Which of 16 crystals that contain tungsten had a maximum zone-centre phonon frequency without LO shift of 1032.80 cm⁻¹, within 30.00 cm⁻¹? To find out, we calculated the maximum zone-centre phonon frequency without LO shift of one candidate at a time, using PBE in SIESTA.

For every candidate, the mean atomic mass was known in advance. It is given in the table below.

| candidate | structure | mean atomic mass (u) |
|---|---|---|
| LiWO3 | R-3c | 47.76 |
| WO3 | P4/ncc | 57.96 |
| TiNbW2O8 | Pmmm | 53.04 |
| CoNiW2 | P4/mmm | 121.33 |
| WMoO6 | P4/nmm | 46.97 |
| WP | WC type | 107.41 |
| Hf2WSiO8 | I-4m2 | 58.07 |
| HfWSe8 | P422 | 99.41 |
| TiW | Cmmm | 115.85 |
| WMoO6 | P4/mmm | 46.97 |
| WN | wurtzite | 98.92 |
| NbW | Cmmm | 138.37 |
| TaNb2W | F-43m | 137.65 |
| WMo | CsCl type | 139.90 |
| WN | WC type | 98.92 |
| HfWS8 | P422 | 61.88 |

Our choice was guided by earlier results for crystals that contain tungsten. In those, a higher mean atomic mass had mostly come with a lower maximum zone-centre phonon frequency without LO shift. We began with LiWO3 and obtained a maximum zone-centre phonon frequency without LO shift of 810.64 cm⁻¹. The result was below the target. We therefore picked WMoO6 (P4/nmm), with a lower mean atomic mass of 46.97 u, and got 1028.78 cm⁻¹. Since this matched the target of 1032.80 cm⁻¹ closely enough, we had found the crystal we wanted.